Using VASP 6.6.1 at the PBEsol level, we calculate the elastic constant C13 of 14 crystals of space group P4/mmm that contain ruthenium one at a time until a value of 139.63 GPa, within 5.00 GPa, is found. For each candidate, the formation energy is already available from earlier calculations and is reported below.

| candidate | formation energy (eV/atom) |
|---|---|
| TiTa3Ru2 | −0.27 |
| CoRu2W | −0.03 |
| Ta3Ru2W | −0.27 |
| CoRuSi2 | −0.60 |
| Al2RhRu | −0.90 |
| PdRuSi2 | −0.48 |
| IrRu | −0.03 |
| NbCoRu2 | −0.15 |
| TiRu6W | −0.10 |
| Ti2CuRu | −0.39 |
| NbRu2Mo | −0.01 |
| Al5CuRuW | −0.30 |
| TiNbAl2Ru4 | −0.70 |
| TiRu6Mo | −0.09 |

Among crystals of space group P4/mmm that contain ruthenium, previous calculations show that a higher formation energy generally accompanies a higher elastic constant C13. The selection is informed by this correlation. For the first candidate, NbCoRu2, the calculated elastic constant C13 is 234.30 GPa. With the value too high, a lower formation energy is sought, and CoRuSi2 (−0.60 eV/atom) is selected. It returns 168.23 GPa. A straight line through the last two results places the target at a formation energy of about −0.79 eV/atom. Of the remaining candidates, TiNbAl2Ru4 (−0.70 eV/atom) comes closest and gives 165.43 GPa. The result is above the target, so Al2RhRu, with a lower formation energy of −0.90 eV/atom, is calculated next and gives 142.50 GPa. The target is reproduced within the tolerance, and this crystal is accordingly selected.